Which of 11 crystals that contain gallium has a Fermi velocity of 8.201 ×10⁵ m/s, within 0.300 ×10⁵ m/s? To find out, we calculate the Fermi velocity with WC in FLEUR MaX-R8.1 for one candidate after another. The structures used here are not relaxed with the same method. They were relaxed earlier with PBE. Each candidate's mean atomic mass is known in advance and appears in the table below.

```json
[
  {"candidate": "LuGa3", "structure": "Cu3Au type", "mean atomic mass (u)": 96.0},
  {"candidate": "AlGaCo2", "structure": "P4/mmm", "mean atomic mass (u)": 53.6},
  {"candidate": "ScGa", "structure": "CsCl type", "mean atomic mass (u)": 57.3},
  {"candidate": "MnGa", "structure": "P4/mmm", "mean atomic mass (u)": 62.3},
  {"candidate": "GaPb", "structure": "I-4m2", "mean atomic mass (u)": 138.5},
  {"candidate": "Mg2GaPt", "structure": "F-43m", "mean atomic mass (u)": 78.4},
  {"candidate": "ZrGa3", "structure": "I4/mmm", "mean atomic mass (u)": 75.1},
  {"candidate": "Zn2GaPt", "structure": "F-43m", "mean atomic mass (u)": 98.9},
  {"candidate": "Cr2GaCo", "structure": "Heusler", "mean atomic mass (u)": 58.2},
  {"candidate": "Ga2Pt", "structure": "antifluorite", "mean atomic mass (u)": 111.5},
  {"candidate": "GaInAsN", "structure": "P3m1", "mean atomic mass (u)": 68.4}
]
```

We rely on a trend seen in earlier results for crystals that contain gallium. Those with a higher mean atomic mass mostly have a higher Fermi velocity. The first candidate is Cr2GaCo, whose Fermi velocity comes out at 1.860 ×10⁵ m/s. Too low. Moving to a higher mean atomic mass, the search takes Zn2GaPt, at 98.9 u, which returns 8.481 ×10⁵ m/s. That matches the target of 8.201 ×10⁵ m/s, so this crystal is the one sought.